## Strain along [010] under uniaxial stress required for a specified transverse strain in NiSi (Pmmn)

This memo records a search for the strain along [010] under uniaxial stress at which NiSi (Pmmn) has a transverse strain of -1.17 %, within 0.10 %, using PBEsol in VASP. The accessible settings are limited to -2.4, -1.2, +1.2 and +2.4 %.

At -2.4 %, the first result is 1.24 %. Value so far: too high. Known behaviour: a crystal that is stretched in one direction usually shrinks across it. Next setting: -1.2 %, result 0.60 %. A straight line through the last two runs reaches the target at about +2.1 %. The nearest available setting is +2.4 %, which gives -1.21 %. This satisfies the tolerance, so no further runs are needed. Total: three runs.